Among 12 films with (11-20) faces that contain selenium, the search looks for one with a minimum direct gap of 1.24 eV, within 0.08 eV. Each candidate is calculated separately with PBE in VASP 6.6.1.

The table below collects the mean nearest-neighbour distance of all candidates, as obtained in earlier calculations.

```
candidate,crystal structure,film,mean nearest-neighbour distance (Å)
Zn4CdSeS4(11-20),R3m,7.9 Å,2.34
ZnHgTeSe(11-20),R3m,8.8 Å,2.58
InAuTeSe(11-20),R3m,9.1 Å,2.62
MgZn2SeS2(11-20),P3m1,4.0 Å,2.33
Zn3Cd2SeS4(11-20),R3m,6.0 Å,2.38
Mg5Se2S3(11-20),R3m,6.2 Å,2.43
GeSn2Te2Se(11-20),P3m1,8.7 Å,2.80
MgCd2SeS2(11-20),P3m1,8.4 Å,2.49
SnPb2SeS2(11-20),P3m1,8.5 Å,2.73
Zn5Te3Se2(11-20),R3m,8.5 Å,2.53
Cd3TeSe2(11-20),P3m1,9.0 Å,2.67
Mg4TeSe3(11-20),R3m,8.7 Å,2.57
```

Earlier results for films with (11-20) faces that contain selenium show that those with a larger mean nearest-neighbour distance mostly have a smaller minimum direct gap. The search uses this to choose the next candidate.

1. The first candidate is Mg4TeSe3(11-20), with a minimum direct gap of 2.32 eV.
2. The result lies above the target. Next is GeSn2Te2Se(11-20), whose mean nearest-neighbour distance of 2.80 Å is larger, and the calculation gives 0.80 eV.
3. A straight line through the last two results puts the target at a mean nearest-neighbour distance of about 2.73 Å. Of the remaining candidates, SnPb2SeS2(11-20) comes nearest, at 2.73 Å, and gives 1.22 eV.

With this value inside the tolerance, the crystal is the one sought, and the workflow finishes after three runs.